Finding the strain along [0001] under uniaxial stress that gives MnGeO3 (R-3) a chosen density

The question here is which strain along [0001] under uniaxial stress brings the density of MnGeO3 (R-3) to 5.605 g/cm³, with a tolerance of 0.009 g/cm³. The runs were done with rigid-ion Morse in LAMMPS 22 Jul 2025. Runs are possible only at the following settings: -3.6, -2.4, -1.2 and 0 %.

Our first run is at -1.2 %. It yields 5.579 g/cm³. So far the result is too low, and stretching a crystal usually lowers its density. That points to -3.6 % as the next setting. It gives 5.665 g/cm³. A linear estimate from the last two runs puts the target near -1.9 %. We run at -2.4 %, the closest setting available, and get 5.622 g/cm³. Between -2.4 % and -1.2 % the result crosses the target of 5.605 g/cm³, yet neither setting is close enough. The best we can offer is -2.4 %, which gives 5.622 g/cm³. Interpolating linearly between the two gives an estimate of about -1.9 %.